Which of 13 crystals that contain lithium has a volume per atom of 10.58 Å³, within 0.70 Å³? The volume per atom is calculated with r2SCAN in the unnamed code, one candidate at a time.

The candidates are listed with their known mean atomic masses:

```
candidate      structure  mean atomic mass (u)
LiTaS3               R3c                    57
Li4ZrCO6              C2                    19
LiScAuSn           F-43m                    92
Li2In4Bi2SeS3         C2                    89
LiPbAs          P4_2/mmc                    96
LiSnP             P4/nmm                    52
Li2TiNb           P4/mmm                    39
Li4SeSO8             P-1                    19
Li2Sb2SeS3            Pm                    54
LiCdBi            P4/nmm                   109
LiCoIrSi            R-3m                    72
LiAl2AgS4            I-4                    37
LiAg3O2             R-3m                    60
```

Previous results show that, for crystals that contain lithium, the mean atomic masses and volumes per atom mostly rise together: a higher mean atomic mass goes with a larger volume per atom. The choice was made accordingly.

1. Starting with LiCdBi, a volume per atom of 23.74 Å³ is obtained.
2. This is too high, so a crystal with a lower mean atomic mass is taken next: Li2TiNb, with 39 u. It gives 15.39 Å³.
3. Above target, hence a candidate with a lower mean atomic mass: Li4ZrCO6 (mean atomic mass 19 u) gives 10.91 Å³.

With this result the search ends, since this crystal is the one being looked for.